Among 12 gallium-doped crystals, the search looks for one with a maximum gap near the Fermi level of 1.183 eV (within 0.070 eV). Each candidate is calculated separately with PBE in the unnamed plane-wave code.

The table below lists the distance to the site's neighbours of each candidate, taken from earlier calculations.

| candidate | crystal structure | defect | mean distance to neighbours (Å) |
|---|---|---|---|
| Mg3Zn5O8 | Cm | Ga-doped, cell of 32 atoms | 1.91 |
| MgZnSn4O10 | Amm2 | Ga-doped, cell of 48 atoms | 2.06 |
| In2SiGeO7 | Cm | Ga-doped, cell of 44 atoms | 2.05 |
| Al2O3 | C2/m | Ga-doped, cell of 40 atoms | 1.85 |
| AlInHgSe2S2 | C2 | Ga-doped, cell of 35 atoms | 2.43 |
| SiGeSn2O8 | Cmm2 | Ga-doped, cell of 48 atoms | 2.01 |
| Mg2ZnCdO4 | Amm2 | Ga-doped, cell of 32 atoms | 1.90 |
| Mg3ZnO4 | P2/m | Ga-doped, cell of 32 atoms | 2.13 |
| MgZnSiGeO6 | R3 | Ga-doped, cell of 40 atoms | 2.16 |
| CdHgS2 | R3m | Ga-doped, cell of 28 atoms | 2.35 |
| Sn3Se2S4 | – | Ga-doped, sheet, cell of 36 atoms | 2.57 |
| SrTiO3 | cubic perovskite | Ga-doped, cell of 40 atoms | 2.00 |

Within gallium-doped crystals, previous results show an opposite trend between the two properties: as the distance to the site's neighbours increases, the maximum gap near the Fermi level mostly decreases. The next candidate is chosen with this in mind. The search starts with Ga-doped Mg2ZnCdO4, whose maximum gap near the Fermi level turns out to be 1.478 eV. Too high, so the next choice is Ga-doped SrTiO3, whose distance to the site's neighbours is larger (2.00 Å). The result is 1.910 eV. The result for Ga-doped SrTiO3 moved away from the target, against the rule of thumb. So the distance to the site's neighbours is not all that counts, and the search continues. To bring the result down, the search picks a crystal with a larger distance to the site's neighbours: Ga-doped MgZnSiGeO6 (2.16 Å). It gives 2.887 eV. With Ga-doped MgZnSiGeO6, the result went the wrong way. This shows that the distance to the site's neighbours is not the only factor, and the search continues from here. To bring the result down, the search picks a crystal with a larger distance to the site's neighbours: Ga-doped Sn3Se2S4 (2.57 Å). It gives 1.171 eV. It matches the target of 1.183 eV, so the search ends here.